## Finding the right pressure for a chosen lattice parameter a in Ag (P6_3/mmc)

The goal is a lattice parameter a of 2.8520 Å for Ag (P6_3/mmc), give or take 0.0030 Å. The question is what pressure gets there. We use r2SCAN calculations in the unnamed plane-wave code to find out. Runs were possible at a fixed set of settings only. These were 0, 2.5, 5 and 7.5 GPa.

The first run is at 2.5 GPa. It gives 2.8902 Å. The current value is too high. Here the physics helps, since pressure usually shortens the lattice parameters. The next setting is therefore 5 GPa. It gives 2.8703 Å. Draw a straight line through the last two points. It reaches the target near 7.3 GPa. At 7.5 GPa, the nearest option, the result is 2.8524 Å. That is within the tolerance, and the search ends.